Runs with PBEsol in VASP are used to locate the thickness of a film with (110) faces at which the electron affinity of ScAl2InN4 (Imma) equals 2.949 eV, within 0.010 eV. Only the following settings are open for runs: 4.3, 6.5, 8.7 and 10.8 Å.

At 10.8 Å the first run gives 2.888 eV. The starting setting was the end of the available range, and its value was too low. The search can move in one direction only. Next: 6.5 Å, giving 3.068 eV. Target bracketed by 6.5 Å and 10.8 Å. Run at 8.7 Å gives 2.945 eV. The target was 2.949 eV, and this result is within tolerance. Done.

For reference, the full sequence of runs is tabulated below.

| thickness (Å) | electron affinity (eV) |
|---|---|
| 10.8 | 2.888 |
| 6.5 | 3.068 |
| 8.7 | 2.945 |